For LuZnAgP2 (P3m1), a minimum direct gap of 0.656 eV is wanted, with a tolerance of 0.006 eV. The strain along [0001] under uniaxial stress is changed from run to run, and the minimum direct gap is calculated each time with PBEsol in GPAW. The choice of settings is limited, since a run can be set up only at -1, 0, +1 and +2 %.

The search is started at 0 %, where 0.749 eV is obtained.
This value is too high. From a single run it cannot be told in which direction to go, so a second run is made at +2 %. It gives 0.660 eV.
This meets the target: at +2 %, a value of 0.660 eV is obtained.